The mean nearest-neighbour distance of BiSbS3 (single layer) should come to 2.713 Å, within 0.006 Å. I searched for the share of S replaced by Se that does this, using SevenNet-0 in SevenNet. Keep in mind that the settings are limited to 0, 33.3, 55.6, 88.9 and 100 %.

I started at 88.9 %. That gave 2.824 Å.

That is too high. One run doesn't tell which way to go, so I ran a second one at 55.6 %. It gave 2.744 Å.

A linear estimate from the last two runs puts the target near 43 %. I used 33.3 %, the closest setting available. The result was 2.712 Å.

This lies within the tolerance of the target. The search took three runs.